### Target minimum direct gap search across crystals of space group Imm2 that contain arsenic

Which of 14 crystals of space group Imm2 that contain arsenic reaches a minimum direct gap of 0.85 eV, within 0.05 eV? We compute candidates one by one using PBE in VASP.

Earlier calculations give the formation energy for each candidate, listed in the table below.

| candidate | formation energy (eV/atom) |
|---|---|
| Al2Ga3AsP4 | -0.484 |
| Ga2InAsP2 | -0.316 |
| GaIn4AsP4 | -0.248 |
| In7AsP6 | -0.233 |
| Al4GaAs5 | -0.459 |
| Al2InAs3 | -0.399 |
| Al4GaAs2P3 | -0.532 |
| Al5Sb2As3 | -0.336 |
| Al6InAs6P | -0.458 |
| Al3Ga2As3P2 | -0.475 |
| Al3Ga2As2P3 | -0.489 |
| Al2Ga3SbAs4 | -0.331 |
| Ga7AsP6 | -0.408 |
| Al5As2P3 | -0.568 |

For crystals of space group Imm2 that contain arsenic, earlier results link a higher formation energy to a smaller minimum direct gap in most cases. That guides which candidate comes next. Starting candidate Ga2InAsP2. Result: 0.47 eV. Below target, so a lower formation energy is next: Al2InAs3 (-0.399 eV/atom) gives 0.89 eV. That settles it. This crystal is the one sought, found after two runs.